Volume per atom of KScHf2O6 (Amm2) as a function of pressure

We want the pressure at which KScHf2O6 (Amm2) has a volume per atom of 13.77 Å³, with a tolerance of 0.10 Å³. Each run is a PBE calculation in VASP 6.6.1. Runs can be done at 0, 5, 10 and 15 GPa, and at no other setting.

We start at 10 GPa. The result is 13.13 Å³. At this point the result is too low. It is known that pressure lowers the volume per atom. Applying this, the next setting is 5 GPa, and the run gives 13.52 Å³. The linear estimate from the last two runs is about 1.8 GPa. At 0 GPa, the nearest available setting, the result is 14.00 Å³. The search ends without a match. The target of 13.77 Å³ lies between the results for the neighbouring settings 0 GPa and 5 GPa, but neither result is within the tolerance. The closer of the two is 0 GPa, with 14.00 Å³. A straight line between the two results reaches the target at about 2.4 GPa.

For reference, the runs described so far are given below in the order of calculation.

| pressure (GPa) | volume per atom (Å³) |
|---|---|
| 10 | 13.13 |
| 5 | 13.52 |
| 0 | 14.00 |